Dependence of the band gap of SrTe (rock salt) on share of Sr replaced by Pb

Target: a band gap of 1.3 eV ± 0.1 eV for SrTe (rock salt). Parameter varied: share of Sr replaced by Pb. Method: WC, FLEUR MaX-R8.1. The structures used here come from an earlier relaxation carried out with PBEsol. No setting other than 0, 25, 50, 75 and 100 % can be used in the runs.

At 50 % the first result is 1.0 eV. With the result below the target and only one point available, a probe at 25 % follows and yields 1.3 eV. This meets the target of 1.3 eV within the tolerance, and the search stops here.